Which biaxial strain in its plane brings the band gap of CdI2 (single layer) to 2.47 eV, give or take 0.01 eV? The calculations below, done with PBEsol in Quantum ESPRESSO, settle it. Runs were only possible at 0, +1, +2 and +3 %, so the answer is limited to those points.

At 0 %, the first calculation comes out at 2.43 eV. With the first run at the end of the range already too low, the search could only move one way. Running +1 % gave 2.47 eV. With that, the target is met within tolerance and no further runs are needed.